At which pressure does the lattice parameter c of TiWCN (P3) reach 5.694 Å, within 0.003 Å? This is answered here by calculations with PET-OMat-S in UPET. For reference, the available settings are 0, 2.5, 5 and 10 GPa, and no others.

Starting at 10 GPa, the calculation gives 5.634 Å.

It is known that pressure usually shortens the lattice parameters. With the current value too low, the next setting to try is 2.5 GPa, which yields 5.676 Å.

A linear estimate based on the two most recent runs points to about -0.7 GPa. Running at the nearest setting, 0 GPa, gives 5.692 Å.

This lies within the tolerance, so the search ends after three runs.